### Which pressure gives BPO4 (I-4) the wanted lattice parameter a

This search looks for the pressure at which the lattice parameter a of BPO4 (I-4) comes to 4.34 Å, within 0.01 Å, using PET-OMat-S in UPET 0.3.1. The search is limited to the settings 0, 1.5, 3 and 4.5 GPa.

Starting at 4.5 GPa, the calculation gives 4.29 Å. The value so far is too low. Since pressure usually shortens the lattice parameters, the search moves to 1.5 GPa, which gives 4.39 Å. The last two runs, joined by a straight line, point to roughly 3.0 GPa. At 3 GPa, the nearest available setting, the result is 4.34 Å. With 4.34 Å at 3 GPa, the result falls within tolerance, and the search stops after three runs.

The runs described above appear below in the order in which they were carried out.

| pressure (GPa) | a (Å) |
|---|---|
| 4.5 | 4.29 |
| 1.5 | 4.39 |
| 3 | 4.34 |